**The electron affinity of films with (11-20) faces and the choice of a candidate**

Calculations with PBEsol in VASP are made for one candidate after another, to find which of 12 films with (11-20) faces has an electron affinity of 3.79 eV within 0.03 eV. For each candidate, previous calculations provide the band gap, as shown below.

<table>
<tr><th>candidate</th><th>crystal structure</th><th>film</th><th>band gap (eV)</th></tr>
<tr><td>Hg2TeS(11-20)</td><td>R3m</td><td>4.4 Å</td><td>1.279</td></tr>
<tr><td>InBP2(11-20)</td><td>–</td><td>7 Å, P at the surface</td><td>0.539</td></tr>
<tr><td>VInC2(11-20)</td><td>R3m</td><td>6.8 Å</td><td>0.186</td></tr>
<tr><td>Mg2PCl(11-20)</td><td>P-6m2</td><td>4.5 Å</td><td>1.938</td></tr>
<tr><td>GaInP2(11-20)</td><td>R3m</td><td>7.9 Å</td><td>0.954</td></tr>
<tr><td>ScGaO3(11-20)</td><td>R3c</td><td>7.7 Å</td><td>2.858</td></tr>
<tr><td>Al2PN(11-20)</td><td>R3m</td><td>6.9 Å</td><td>1.329</td></tr>
<tr><td>Zn5Te2Se2S(11-20)</td><td>R3m</td><td>6.1 Å</td><td>1.755</td></tr>
<tr><td>MgGeN2(11-20)</td><td>P3m1</td><td>12.8 Å</td><td>0.667</td></tr>
<tr><td>Be3CdSeS3(11-20)</td><td>R3m</td><td>5.4 Å</td><td>1.711</td></tr>
<tr><td>MgCd3Te4(11-20)</td><td>R3m</td><td>4.6 Å</td><td>2.179</td></tr>
<tr><td>ZnHgSe2(11-20)</td><td>P3m1</td><td>6.2 Å</td><td>1.501</td></tr>
</table>

Among films with (11-20) faces, a larger band gap has in earlier results mostly gone with a smaller electron affinity. The search makes use of this.

First, ZnHgSe2(11-20) is calculated, giving 4.22 eV.

Since the result is too high, MgCd3Te4(11-20) is chosen next for its larger band gap of 2.179 eV. The result is 3.33 eV.

From a straight line through the last two points, a band gap of about 1.829 eV is expected to meet the target. Zn5Te2Se2S(11-20) comes closest at 1.755 eV and gives 3.74 eV.

Drawing a straight line through the two latest results gives a band gap of about 1.703 eV. Be3CdSeS3(11-20), with 1.711 eV, is closest among those left and yields 4.14 eV.

The search ends here without a match. On the results so far and the rule guiding the search, the sought crystal should have a band gap between 1.711 eV and 1.755 eV, but none of the untried candidates falls in that range. The nearest result was that of Zn5Te2Se2S(11-20), at 3.74 eV.